Searching zinc vacancies for a chosen defect formation energy

The task is to find, among 13 zinc vacancies, a crystal whose defect formation energy is 4.29 eV, to within 0.10 eV. Each candidate is calculated in turn with PBEsol in GPAW.

Earlier calculations already give the outward shift of the neighbours of each candidate, as listed in the table below.

```
candidate   crystal structure                                                                  defect  mean outward shift of neighbours (Å)
ZnGeN2                    R3m  Zn vacancy, −0.8% biaxial strain in the (0001) plane, cell of 27 atoms                                   0.0
Zn7HgTe2S6               P3m1                              Zn vacancy (site 1 of 7), cell of 47 atoms                                  -0.1
ZnS                      Imm2  Zn vacancy, +0.75% biaxial strain in the (110) plane, cell of 31 atoms                                  -0.1
Zn2InCuSe4              I-42m                                            Zn vacancy, cell of 31 atoms                                  -0.2
MgZn2O3                  C2/m                              Zn vacancy (site 2 of 2), cell of 23 atoms                                   0.1
ZnSe2                    Pa-3                                            Zn vacancy, cell of 23 atoms                                   0.0
Zn2HgSeS2                P3m1                              Zn vacancy (site 1 of 4), cell of 35 atoms                                  -0.1
MgZnS2                  P-4m2   Zn vacancy, +1.5% biaxial strain in the (001) plane, cell of 31 atoms                                   0.1
CdZnS2                   P3m1                              Zn vacancy (site 1 of 3), cell of 35 atoms                                   0.0
Zn2In2S5                    –                       Zn vacancy (site 2 of 2), sheet, cell of 35 atoms                                  -0.1
ScZnInO4                  R3m                                            Zn vacancy, cell of 27 atoms                                   0.2
Zn5CdS6                  P3m1                              Zn vacancy (site 2 of 5), cell of 35 atoms                                  -0.1
Zn2HgTe2Se               P3m1                    Zn vacancy (next to 3 Se and 1 Te), cell of 23 atoms                                  -0.1
```

Since earlier results for zinc vacancies show that a larger outward shift of the neighbours mostly goes with a higher defect formation energy, we can use the outward shift of the neighbours to guide the choice.

1. For the first candidate, the Zn vacancy in Zn5CdS6, the defect formation energy is 4.01 eV.
2. Below the target: a larger outward shift of the neighbours is needed, and the Zn vacancy in ZnGeN2, at 0.0 Å, gives 4.02 eV.
3. That is too low, so the next candidate should have a larger outward shift of the neighbours: the Zn vacancy in MgZn2O3, at 0.1 Å. It gives 4.30 eV.

This matches the target within the tolerance, so this crystal is the one we were looking for.